The target is an effective hole mass of 2.564 mₑ, within 0.080 mₑ, among 12 crystals of three elements. Each candidate is calculated separately with PBEsol in VASP 6.6.1.

The table lists the band gap of each candidate from earlier calculations.

| candidate | structure | band gap (eV) |
|---|---|---|
| NbSe2F | P2_12_12_1 | 0.527 |
| Li4AsH | I4_1/a | 0.876 |
| LaScO3 | R32 | 3.709 |
| Ga3SbP2 | Imm2 | 0.643 |
| Ga4AsP3 | Amm2 | 1.247 |
| GaBiO3 | Cm | 2.025 |
| Sr3PbF8 | Pm-3m | 5.140 |
| La2Se2O | P2_1/c | 2.022 |
| LuAgS2 | R-3m | 1.838 |
| Zn4Te3Se | P-43m | 1.022 |
| Ga2HgSe4 | I-4 | 0.916 |
| CsInI4 | Cmmm | 1.072 |

Among crystals of three elements, a larger band gap mostly goes with a larger effective hole mass, according to earlier results. The search uses this. First comes La2Se2O, which gives 0.710 mₑ. That is too low, so a crystal with a larger band gap comes next: Sr3PbF8, with 5.140 eV. It gives 2.526 mₑ. This is the crystal that was looked for, and the search ends.